### Finding the pressure that gives Al2SbP (R3m) a chosen lattice parameter c

This section looks for the pressure at which the lattice parameter c of Al2SbP (R3m) comes to 19.8463 Å (to within 0.0300 Å). The calculations use PBEsol in Quantum ESPRESSO 7.5. Runs are possible at 0, 2, 4 and 8 GPa and at no other settings.

We begin at 0 GPa, which gives 20.2037 Å.

So far the result is too high. Given that pressure usually shortens the lattice parameters, the setting on the side indicated is 2 GPa, and it yields 20.0260 Å.

A linear estimate from the last two runs puts the target at roughly 4.0 GPa. We therefore run at 4 GPa, the closest available setting, and obtain 19.8650 Å.

That is close enough to the target to count, and the search ends here.